### Screening crystals of space group I4/mmm that contain aluminium for a target linear thermal expansion coefficient at 300 K

Calculations with PBEsol in VASP 6.6.1 are run on one candidate at a time to find which of 11 crystals of space group I4/mmm that contain aluminium has a linear thermal expansion coefficient at 300 K of 10.19 ×10⁻⁶/K, within 0.50 ×10⁻⁶/K.

The table sets out the shear modulus of every candidate, as known from earlier calculations.

```
candidate  shear modulus (GPa)
Al3Cu                    36.15
V2Al                     97.30
Al2Os                   150.31
Sc2Al5Rh                 73.56
VAl3                    104.76
TiAl3                    92.12
Al3Ru2                  113.75
Al3Ag                    25.79
Al                       31.96
NbAl3                   110.76
TaAl3                   109.56
```

Earlier results suggest that, within crystals of space group I4/mmm that contain aluminium, the linear thermal expansion coefficient at 300 K is mostly smaller where the shear modulus is higher. This informs the next choice. Starting with NbAl3, the calculated linear thermal expansion coefficient at 300 K is 8.72 ×10⁻⁶/K. The result falls short, so a lower shear modulus is tried: V2Al, at 97.30 GPa, gives 6.75 ×10⁻⁶/K. The rule of thumb fails for V2Al, whose result lies further from the target. The shear modulus is not the only factor. The search goes on. As the value is below the target, Sc2Al5Rh is chosen next for its lower shear modulus of 73.56 GPa. It yields 13.00 ×10⁻⁶/K. By a linear estimate, the target corresponds to a shear modulus of about 84.23 GPa. Of the remaining candidates, TiAl3 is closest at 92.12 GPa. Its result is 10.54 ×10⁻⁶/K. The result is close enough to the target, and the search among crystals stops here.